### How the biaxial strain in the (0001) plane controls the mean nearest-neighbour distance of Al2InN3 (P3m1)

The task is to find the biaxial strain in the (0001) plane at which Al2InN3 (P3m1) has a mean nearest-neighbour distance of 1.883 Å, to within 0.001 Å, using calculations with LDA in CP2K. For this task, the runs have been set up at -4.5, -3, -1.5 and 0 % and at no other settings.

Our first run is at 0 %, and it comes out at 1.906 Å. Our current result is too high, and we know that stretching a crystal usually moves its atoms apart. This tells us which side of the range to search, and the next run, with -3 %, gives 1.891 Å.

If we draw a straight line through the two most recent results, it meets the target near -4.6 %. We therefore run at -4.5 %, the closest setting we can use, and get 1.883 Å. The value 1.883 Å at -4.5 % meets the target, so we stop here, having made three runs.